# MnBi (NiAs type): setting the Fermi velocity by adjusting the biaxial strain in the (11-20) plane

You wanted to know what biaxial strain in the (11-20) plane brings the Fermi velocity of MnBi (NiAs type) to 2.770 ×10⁵ m/s, give or take 0.020 ×10⁵ m/s. I ran LDA calculations in VASP to find out. The set-up only allows runs at -2.25, -1.5, -0.75 and 0 %, so I can't check any intermediate values.

The first run, at 0 %, gave 3.171 ×10⁵ m/s. The first run used a setting at one end of the range, and its result was too high. That leaves only the settings on one side, so I tried -0.75 % next, which gave 2.983 ×10⁵ m/s. A linear estimate from the last two points puts the target at roughly -1.60 %, so the next run was at -1.5 %, the closest available setting, giving 2.840 ×10⁵ m/s. That step went the right way but not far enough, so I went further, to -2.25 %, which gave 2.761 ×10⁵ m/s. That falls within the tolerance, so no further runs were needed.